For TiRu (CsCl type), we search for the pressure that gives a volume per atom of 13.93 Å³ within 0.02 Å³, using PBEsol in Quantum ESPRESSO 7.5. A run is possible at 0, 3, 6 and 9 GPa, and at no setting in between or beyond.

Starting at 0 GPa, the calculation gives 14.12 Å³. The value so far is too high. Since pressure lowers the volume per atom, the search moves to 3 GPa, which gives 13.94 Å³. With this result inside the tolerance, the search is complete.